Strain along the line at right angles to a shortest lattice vector under uniaxial stress needed for Sc2Te2Se (single layer) to reach a target mean nearest-neighbour distance

For Sc2Te2Se (single layer), the strain along the line at right angles to a shortest lattice vector under uniaxial stress was sought at which the mean nearest-neighbour distance equalled 2.781 Å to within 0.001 Å. All runs used PBE in CP2K 2026.2. The calculations could be set up at -2.4, -1.2, 0, +1.2 and +2.4 % and at no other settings.

Run one was done at +1.2 % and gave 2.803 Å.
The last result was too high. The next setting, −1.2 %, was chosen on the side indicated by the fact that stretching a crystal usually moves its atoms apart. It gave 2.791 Å.
A straight line through the last two runs reached the target at about −3.2 %. The nearest available setting was −2.4 %, which gave 2.781 Å.
The run at −2.4 % gave 2.781 Å, which met the target of 2.781 Å. In total, three runs were needed.